A target volume per atom among crystals that contain magnesium

The question here is which of 9 crystals that contain magnesium has a volume per atom of 8.74 Å³, within 0.50 Å³. The volume per atom is calculated for one candidate at a time with r2SCAN in GPAW.

For all candidates the mean atomic mass is known in advance, as the following table shows.

```
candidate              mean atomic mass (u)
MgGeAs2 (I-42d)                        61.7
MgScSe2I (I-4m2)                       70.8
MgNiBi (half-Heusler)                  97.3
LiMg2Pt (Heusler)                      62.7
LiMgPtSn (F-43m)                       86.3
MgSiO3 (R-3)                           20.1
MgV2O6 (Fm-3m)                         24.7
LiMgCdPd (F-43m)                       62.5
MgAg3 (Cu3Au type)                     87.0
```

In earlier results for crystals that contain magnesium, crystals whose mean atomic mass is higher mostly have a volume per atom that is larger, which serves as a guide for the selection.

The first candidate is LiMg2Pt, whose volume per atom comes out as 16.34 Å³.

Since the result lies above the target, a crystal with a lower mean atomic mass is taken next: MgV2O6, at 24.7 u, which gives 11.08 Å³.

This is too high, so the next candidate should have a lower mean atomic mass. The choice is MgSiO3, whose mean atomic mass is 20.1 u, and it gives 8.83 Å³.

Since the result lies within the tolerance around the target of 8.74 Å³, this crystal is the one sought, and the search is complete.